**Hunting through crystals of space group Fddd for a target density**

Which of 10 crystals of space group Fddd has a density of 8.925 g/cm³, within 0.300 g/cm³? I calculated the density with PBE in SIESTA 5.4.2, one candidate at a time. I started from the known mean atomic mass of each candidate:

```
candidate,mean atomic mass (u)
InOF,50
Cs2NaTaS4,75
GeO2,35
TaSi2,79
Na2SeO4,27
SnO2,50
LiAuO,73
TiSi2,35
SiO2,20
Na2SO4,20
```

For crystals of space group Fddd, earlier results show a clear tendency: a higher mean atomic mass mostly comes with a higher density. I let this guide the choice. I began with Na2SO4 and got 2.576 g/cm³. The result is below the target, so I picked TaSi2, whose mean atomic mass is higher at 79 u. It gives 8.872 g/cm³. With this, the search is over: this crystal is the one I was after.